### Progress on adjusting biaxial strain in the (001) plane to bring the volume per atom of Ga2In6Se5S3 (Pm) to a target value

At which biaxial strain in the (001) plane does Ga2In6Se5S3 (Pm) reach a volume per atom of 25.8 Å³, within 0.1 Å³? We settle this with LDA calculations done in SIESTA. We can run the calculation at -2.4, -1.6, -0.8 and 0 %, but not at settings between these values.

The search begins at 0 %, with a result of 26.4 Å³.

Our current value was too high. Physics helps here: stretching a crystal usually gives it more volume. That fixes the side of the next setting, -1.6 %, and the run there gave 25.8 Å³. This result is inside the tolerance, so the search is complete.